Using VASP 6.6.1 with LDA, we calculate the static permittivity of one candidate at a time until one of the 9 crystals of space group P4mm comes within 3.00 of 40.73. The table below lists the band gap of each candidate, taken from earlier calculations.

```
candidate  band gap (eV)
Ba2HfTiO6          2.454
Sr2HfTiO6          2.545
CaTiO3             2.104
CsKHI              2.743
BaCaCl2F2          4.762
MgHfO3             1.967
SrTiO3             1.804
NaTi2BiO6          2.266
MgTiO3             2.798
```

The search is guided by a trend seen in earlier results for crystals of space group P4mm, where a larger band gap mostly goes with a lower static permittivity. We begin with CaTiO3, which gives 52.02. The result is above the target, so the next candidate should have a larger band gap. We take NaTi2BiO6, whose band gap is 2.266 eV, and get 93.17. This is a reminder that band gap is only a guide. The result for NaTi2BiO6 went the wrong way, and the search goes on. Since we are above the target, we move to a larger band gap. The candidate is Ba2HfTiO6 (2.454 eV), and it gives 42.67. That is within the tolerance, so this crystal is the one we wanted.